In this exercise we search among 12 crystals that contain iodine for one whose formation energy is -0.2539 eV/atom within 0.0400 eV/atom. Each candidate is calculated in turn with rVV10 in the unnamed plane-wave code.

For each candidate, the volume per atom has been calculated before, and we gather these values in the table below.

| candidate | volume per atom (Å³) |
|---|---|
| Ga2IN (P3m1) | 22.5 |
| Tl2ICl (Amm2) | 35.8 |
| SnH9C3I (P2_1/m) | 13.2 |
| ScPbPI2 (P-6m2) | 39.0 |
| NiIClO8 (R3) | 14.2 |
| Ga2PI (P3m1) | 30.8 |
| BaI2 (R-3m) | 49.8 |
| FeNiI4 (P2_1/m) | 30.8 |
| ZnIn2P2I2 (R3m) | 31.0 |
| SnI2 (R-3m) | 41.6 |
| Ge3I5Br (P3m1) | 35.5 |
| ThTe2I2 (C2/m) | 40.3 |

Earlier results for crystals that contain iodine show that volume per atom and formation energy mostly move in opposite directions, so that a larger volume per atom tends to go with a smaller value of formation energy. We use this to guide the choice among the candidates. First we calculate ScPbPI2 and obtain a formation energy of -0.6801 eV/atom. This is too low, so we turn to a crystal with a smaller volume per atom: ZnIn2P2I2, whose volume per atom is 31.0 Å³. It gives -0.2710 eV/atom. We have therefore found the crystal we were looking for, after two runs in total.